## Screening crystals with the antifluorite structure by maximum zone-centre phonon frequency without LO shift

Among 8 crystals with the antifluorite structure, we looked for one with a maximum zone-centre phonon frequency without LO shift of 557.41 cm⁻¹, allowing 10.00 cm⁻¹, and evaluated the candidates one by one with PBE+D3(BJ) in Quantum ESPRESSO 7.5.

The mean nearest-neighbour distance of every candidate is available from earlier calculations and is collected here.

```
candidate  mean nearest-neighbour distance (Å)
Mg2Pb                                    2.945
Li2O                                     1.960
Li2S                                     2.412
Na2S                                     2.792
Ag2S                                     2.653
K2S                                      3.175
Mg2Sn                                    2.906
Rb2S                                     3.337
```

For crystals with the antifluorite structure, earlier results show a lower maximum zone-centre phonon frequency without LO shift mostly where the mean nearest-neighbour distance is larger, so this trend guides the search.

The search began with Mg2Sn, with a result of 219.00 cm⁻¹.

Since the result is too low, we chose Li2O, whose mean nearest-neighbour distance is smaller at 1.960 Å, and obtained 559.41 cm⁻¹.

The target, 557.41 cm⁻¹, is thus matched within the tolerance, and the search ends with this crystal after two runs.